The aim was to find the biaxial strain in the (001) plane at which the density of YSe (rock salt) reached 5.633 g/cm³, within 0.020 g/cm³. Each run was a PET-MAD-S 1.6 calculation in UPET. Only -2, -1, 0, +1 and +2 % were available as settings for the runs.

A first run was made at 0 %, giving 5.832 g/cm³.

The last value was too high. The next setting, +1 %, was taken from the side indicated by the fact that stretching a crystal usually lowers its density, and the run gave 5.730 g/cm³.

The straight line through the two latest points met the target at about +2.0 %. At +2 %, the nearest available setting, the result was 5.632 g/cm³.

That value was close enough to 5.633 g/cm³, and the search stopped there, having taken three runs.